We searched for the share of Ga replaced by Al at which the Debye temperature of GaAs (zinc blende) equals 332.0 K to within 2.0 K. All runs used PBEsol as implemented in VASP. The calculations are limited to 0, 25, 50, 75 and 100 %.

The initial run at 100 % resulted in 380.9 K. Starting at the limit of the range, the first run gave too high a value. The remaining settings all lie on one side of it. Of these, 75 % comes next. Its run gives 365.3 K. A linear estimate from the last two runs places the target near 22 %. We used the nearest available setting, 25 %, and obtained 341.4 K. The last two runs define a straight line that meets the target at roughly 5 %. The nearest setting we could use was 0 %, and it gave 332.3 K. This meets the tolerance. In total, the search required four runs.